# Tuning the density of TaVSe5 (I4mm) through the pressure

The target is a density of 5.837 g/cm³ for TaVSe5 (I4mm). A deviation of up to 0.100 g/cm³ is acceptable. We change the pressure and calculate with PBE in GPAW 26.7.0. Only the following settings can be chosen for a run: 0, 1.5, 3 and 6 GPa.

Let us start with 0 GPa. The result is 3.927 g/cm³. The current value is too low. Here the physics helps, since pressure raises the density. The next setting is therefore 3 GPa. It gives 4.258 g/cm³. We are getting closer. To reach the target, we go further, to 6 GPa. This yields 5.899 g/cm³. That is what we wanted. The target of 5.837 g/cm³ is reached within the tolerance, and the search ends after three runs. Interpolating between our results gives a more precise estimate. The value 5.837 g/cm³ would be reached at roughly 5.89 GPa.